At which strain along [0001] under uniaxial stress does the density of ZrHfPb2O6 (R3m) reach 8.850 g/cm³, within 0.008 g/cm³? We answer this with r2SCAN calculations in GPAW. Calculations are available only at -0.8, 0, +0.8 and +1.6 %.

The first run, at +0.8 %, gives 8.874 g/cm³.

The value is too high. Since stretching a crystal usually lowers its density, the next setting is +1.6 %, which gives 8.836 g/cm³.

No available setting reaches the target of 8.850 g/cm³ within tolerance. The results for the neighbours +0.8 % and +1.6 % lie on either side, with +1.6 % closest at 8.836 g/cm³. A straight line between them meets the target at about +1.31 %.